Which of the crystals of space group I-4m2 meets a target elastic constant C13

Among 12 crystals of space group I-4m2, one with an elastic constant C13 of 149.6 GPa, within 5.0 GPa, is sought. Each candidate gets a separate SevenNet-0 calculation in SevenNet.

The formation energy of every candidate is known from earlier calculations:

```
candidate   formation energy (eV/atom)
ZrPtRuSi2                      -0.8831
SnSiO4                         -1.9432
LaTaSi2O8                      -2.8685
In5Sb2P3                       -0.1376
In2CuPSe2                      -0.3803
ZrNiRuSi2                      -0.8090
Zn4CdO5                        -1.3659
Ga2CuPSe2                      -0.4693
AlIn6As7                       -0.2613
Si2Ge3Sn                        0.0262
Ti2SiGeO8                      -2.5001
GaIn4As2P3                     -0.2420
```

Within crystals of space group I-4m2, earlier results indicate that the elastic constant C13 is mostly lower where the formation energy is higher. This guides which candidate comes next.

First calculated is GaIn4As2P3: 39.9 GPa. Since the result lies below the target, SnSiO4 comes next, with a lower formation energy of -1.9432 eV/atom. Its value is 146.9 GPa. This is the crystal the search was looking for.